The goal is a band gap of 3.744 eV, to within 0.200 eV, among 10 crystals that contain nitrogen. Candidates are calculated one after another with HSE06 in the unnamed plane-wave code. Structures were relaxed beforehand with PBEsol. Already available for every candidate is its mean atomic mass:

| candidate | structure | mean atomic mass (u) |
|---|---|---|
| YAl3In2N6 | P3m1 | 40.3 |
| ScBN2 | R3m | 20.9 |
| Si2GeN4 | P2_1/m | 26.4 |
| ScAlIn4As2N4 | P3m1 | 61.4 |
| Al5GaN6 | P3m1 | 24.1 |
| AgH2N | I-4 | 31.0 |
| GaInSbN | R3m | 80.1 |
| Co4Ni4CN | P4/mmm | 49.7 |
| Hf3VN4 | Cmmm | 80.3 |
| Sc3GaN4 | Fmmm | 32.6 |

Among crystals that contain nitrogen, a higher mean atomic mass has mostly gone with a smaller band gap in earlier results, and the search uses this.

Starting with Co4Ni4CN, the band gap comes out at 0.000 eV.

Too low, so next comes a crystal with a lower mean atomic mass: ScBN2, at 20.9 u. It gives 3.625 eV.

This is the crystal that was looked for. Total: two runs.